**The strain along [100] under uniaxial stress at which ScNbO4 (Cmmm) attains a prescribed uniaxial stress**

This section seeks the strain along [100] under uniaxial stress for which ScNbO4 (Cmmm) attains a uniaxial stress of 6.43 GPa, allowing a deviation of 0.70 GPa. The uniaxial stress is calculated with r2SCAN using VASP 6.6.1. Runs were possible at -1.6, -0.8, +0.8 and +1.6 % only, and the discussion below is confined to these settings.

At -0.8 %, the initial calculation yields a value of -3.43 GPa.

At +1.6 %, the calculation gives 6.84 GPa. This setting was selected because the preceding value was too low and because more stretching needs more tensile stress.

The result agrees with the target of 6.43 GPa to within the tolerance, so no further runs are required.

Between the runs, interpolation gives about +1.504 % as the setting at which the value would be exactly 6.43 GPa.